### Adjusting pressure to reach a specified lattice parameter c in BaTiO3 (P4mm)

The aim is to find the pressure at which BaTiO3 (P4mm) has a lattice parameter c of 4.12 Å, within 0.01 Å. Each run is a PBE calculation in GPAW. No settings other than 0, 2.5, 5 and 7.5 GPa can be run.

Starting at 5 GPa gives 4.06 Å. The result so far is too low, and pressure usually shortens the lattice parameters. This points to 0 GPa. Result: 4.20 Å.

A straight line through the last two runs reaches the target at about 2.9 GPa. The nearest available setting is 2.5 GPa, which gives 4.12 Å. That meets the target of 4.12 Å. Search complete.